My question here is simple: what biaxial strain in the (0001) plane brings the minimum direct gap of Y3Sc3InN7 (R3m) to 0.972 eV, give or take 0.010 eV? To find out, I ran PBE calculations in SIESTA. All structures were first relaxed with PBEsol, and the calculations start from those. I could only run the calculations at -1.5, -0.75, 0, +0.75 and +1.5 %, so the answer has to come from those settings.

My first run, at 0 %, gives 0.887 eV. Since the value is too low and one run cannot show the direction, I added a run at -0.75 %. It gives 0.836 eV. Drawing a straight line through the last two results, I expect the target near +1.25 %. I ran the closest available setting, +1.5 %, and got 0.978 eV. Since this is within the tolerance, there was no need for another run.